# Crystals that contain aluminium with a given Debye temperature

For 11 crystals that contain aluminium, the question is which one has a Debye temperature of 515.2 K within 10.0 K. Runs use SevenNet-0 with SevenNet 0.13.0, one crystal at a time.

Known volume per atom of the candidates, from earlier calculations:

| candidate | structure | volume per atom (Å³) |
|---|---|---|
| Y3AlO6 | R3 | 13.057 |
| YAlO3 | R-3 | 11.600 |
| Al2GaAg3Se6 | C2 | 25.520 |
| Al4AsP3 | Pm-3m | 16.918 |
| Al2CoRu | P4/mmm | 12.684 |
| Al3CoIr2 | C2/m | 13.147 |
| Sc3Al2InN6 | Cm | 10.766 |
| Al2Ga4As3P3 | Cm | 22.202 |
| Al3CuPt | P3m1 | 15.703 |
| YScAl2As4 | I4/mmm | 21.387 |
| AlGaIn3P5 | C222_1 | 23.976 |

Among crystals that contain aluminium, a larger volume per atom has mostly gone with a lower Debye temperature in earlier results. The choice of the next candidate relies on this, within crystals that contain aluminium only.

Starting with Sc3Al2InN6, the calculated Debye temperature is 707.6 K. This is too high, so a crystal with a larger volume per atom is next: Al3CuPt, with 15.703 Å³. It gives 262.6 K. The last two results, joined by a straight line, point to a volume per atom of about 12.901 Å³. Of the remaining crystals, Y3AlO6 (13.057 Å³) is nearest, with 510.9 K. This crystal is the one sought, and the search ends after three runs.